## Finding the strain along [100] under uniaxial stress at which CuAgHgGeSe4 (Ama2) reaches a set uniaxial stress

This search looks for the strain along [100] under uniaxial stress at which the uniaxial stress of CuAgHgGeSe4 (Ama2) equals -0.098 GPa within 0.030 GPa. Each run is a CHGNet 0.3.0 calculation in the chgnet package. In this workflow I am limited to the settings -2.4, -1.2, +1.2 and +2.4 %.

The run at -2.4 % comes first and gives -0.176 GPa.

So far the result has been too low. More stretching needs more tensile stress, which is why I chose -1.2 % for the next run. The result was -0.112 GPa.

With that, the target is met and no further runs are needed.